Using MACE-MPA-0 in MACE, we look for the share of Mg replaced by Cu at which MgO (rock salt) has a density of 6.971 g/cm³, give or take 0.200 g/cm³. The workflow supports runs at 0, 25, 50, 75 and 100 % and at no other settings.

Our first run is at 75 % and gives 6.088 g/cm³. This is below the target, and one point is not enough to show which way to move. A second run at 50 % gives 5.199 g/cm³. From a straight line through the two latest points, the target should lie near 100 %. At 100 %, the nearest available setting, we get 6.996 g/cm³. With that, the result is within the tolerance and the search is done.